### Finding the strain along [010] under uniaxial stress at which FeCoNiPd (Pmmm) reaches the wanted volume per atom

At which strain along [010] under uniaxial stress does the volume per atom of FeCoNiPd (Pmmm) come to 12.232 Å³, within 0.010 Å³? We answer this with SevenNet-l3i5 calculations in SevenNet. At present, runs can be done only at -3, -1.5, 0, +1.5 and +3 %.

The first result, at 0 %, is 12.288 Å³. So far the result is too high, and stretching a crystal usually gives it more volume. The search therefore moves to -1.5 %, giving 12.233 Å³. This is close enough to the target, and the search ends after two runs.